The question was which of 15 crystals that contain indium would give a density of 3.58 g/cm³, with a tolerance of 0.10 g/cm³. Candidates were calculated one after the other with SevenNet-0 in SevenNet 0.13.0. The mean atomic mass of each candidate was already known and is listed below.

```
candidate	structure	mean atomic mass (u)
AlIn3Au2Sb6	C222	124.7
Al2In4SbAs4P	P1	80.5
InHF2	P4/mmm	38.5
TaInS2	P-6m2	90.0
In2AsN	R3m	79.6
In4Ni5Cu2Ag2Pd3	Cm	88.4
ScZn3InO6	R3m	41.1
ZnInNiAs	P3m1	78.5
Sc3AlIn2N6	Cm	39.6
Al2In3P5	Imm2	55.3
ScInO3	R-3c	41.6
Al2Ga3InN6	Cm	38.5
AlGaIn2P4	Cm	56.3
Ga3In3As5P	P1	79.9
InAgO2	P6_3/mmc	63.7
```

Previous results for crystals that contain indium pointed to a higher density in those with a higher mean atomic mass, and this served as the guide for the search.

1. The calculation for the first candidate, ScInO3, gave 5.40 g/cm³.
2. Since the value was too high, the next candidate had a lower mean atomic mass. This was InHF2, with a mean atomic mass of 38.5 u, and it gave 3.64 g/cm³.

This crystal met the requirement, and no further candidates were checked.